This section determines the biaxial strain in the (001) plane at which Sc3InN4 (Pmm2) has a volume per atom of 13.96 Å³, within 0.02 Å³, using r2SCAN in VASP. Runs are restricted to 0, +1, +2 and +3 %, and no intermediate settings can be computed.

With the first setting, 0 %, the value is 13.81 Å³. Because stretching a crystal usually gives it more volume, a value that is too low calls for a move toward +1 %. The run there gives 13.92 Å³.

Moving further in the same direction, to +2 %, yields 14.03 Å³. Neither +1 % nor +2 % comes within the tolerance, although their results enclose 13.96 Å³ and no setting lies between them. Of the two, +1 % is closer, with 13.92 Å³. Interpolating linearly gives about +1.4 % as the point where 13.96 Å³ would be reached.